For V3Ni2 (I4/mmm), the strain along [001] under uniaxial stress is varied until the maximum zone-centre phonon frequency without LO shift is within 1 cm⁻¹ of 323 cm⁻¹. The runs use r2SCAN in the unnamed code. No runs can be made at settings other than -1, 0, +1 and +2 %.

The first run, at 0 %, gives 315 cm⁻¹. This is below the target, and one run does not show which direction raises it, so a second run is made at -1 %. It gives 323 cm⁻¹. This is within the tolerance, and the search ends here.